Screening crystals that contain sulfur for a target volume per atom

The goal was to identify which of 12 crystals that contain sulfur has a volume per atom of 21.456 Å³ to within 0.400 Å³. For this purpose, the volume per atom was calculated with PBEsol in VASP 6.6.1, one candidate after another.

The mean atomic mass of each candidate is already known and is listed in the following table.

| candidate | mean atomic mass (u) |
|---|---|
| ZnCu2PbS4 (Pmn2_1) | 66 |
| Sn7Se5S2 (C2/m) | 92 |
| MgZn4Se2S3 (R3m) | 54 |
| LaNbS4 (C2/c) | 60 |
| BaSO4 (Cmcm) | 39 |
| Lu2HgS4 (spinel) | 97 |
| Y2Cr2S3O3 (P-4m2) | 43 |
| Sc2MnS3 (Immm) | 40 |
| KYSO (P2/m) | 44 |
| Cd4TeSeS2 (R3m) | 90 |
| In4CdAs4S (R3m) | 90 |
| Zr2HfSnS8 (I-4) | 61 |

Since earlier results for crystals that contain sulfur show that a larger volume per atom is mostly found where the mean atomic mass is higher, the search was directed accordingly.

1. For the first candidate, Cd4TeSeS2, we obtain a volume per atom of 27.844 Å³.
2. As the value lies above the target, the search continued with MgZn4Se2S3, which has a lower mean atomic mass of 54 u and gives 21.149 Å³.

This candidate is accordingly the crystal in question, which brought the search to an end.